In this exercise we look for the pressure at which GaInO3 (R-3) has a band gap of 2.2 eV, within 0.1 eV. The calculations are done with PBEsol in VASP. In this exercise the calculations can be carried out only at the settings 0, 4, 8 and 16 GPa, so the answer must be chosen from among these values.

The first run, at 8 GPa, gives 2.0 eV.

This is too low, and a single run does not tell us which way to go, so we make a second run at 4 GPa. It gives 1.8 eV.

Since the value moved away from the target, we go to 16 GPa on the other side instead and find 2.2 eV.

This is within the tolerance of the target, so the search ends here.

The runs discussed so far are gathered here, listed in the order in which they were performed.

```
pressure (GPa)  band gap (eV)
8                         2.0
4                         1.8
16                        2.2
```